**Screening crystals of three elements for a given value of maximum zone-centre phonon frequency without LO shift**

This section searches 10 crystals of three elements for one whose maximum zone-centre phonon frequency without LO shift is 146 cm⁻¹, within 10 cm⁻¹. Each candidate is calculated in turn with PBE in CP2K 2026.2. For each candidate, the bulk modulus is already known from earlier calculations and is given below.

| candidate | structure | bulk modulus (GPa) |
|---|---|---|
| YPdBi | half-Heusler | 78.61 |
| CoIrSi2 | P4/mmm | 231.65 |
| Cs2SnI6 | Fm-3m | 7.09 |
| HfSiO4 | Cmmm | 240.51 |
| Li5BrCl4 | R-3m | 30.40 |
| Pb7Se3S4 | R-3m | 50.46 |
| SrAl2Ga2 | P-3m1 | 42.54 |
| BaTiO3 | cubic perovskite | 160.69 |
| VMoSi2 | Pmmm | 187.31 |
| CdPtS2 | P4/mmm | 101.05 |

For crystals of three elements, earlier results indicate that the bulk modulus and the maximum zone-centre phonon frequency without LO shift tend to rise together: a higher bulk modulus mostly means a higher maximum zone-centre phonon frequency without LO shift. The choice of candidates follows this.

1. The first result is that of Pb7Se3S4: 218 cm⁻¹.
2. With the value too high, a candidate with a lower bulk modulus follows. Cs2SnI6, whose bulk modulus is 7.09 GPa, gives 148 cm⁻¹.

This matches the target of 146 cm⁻¹, so the search stops with this crystal.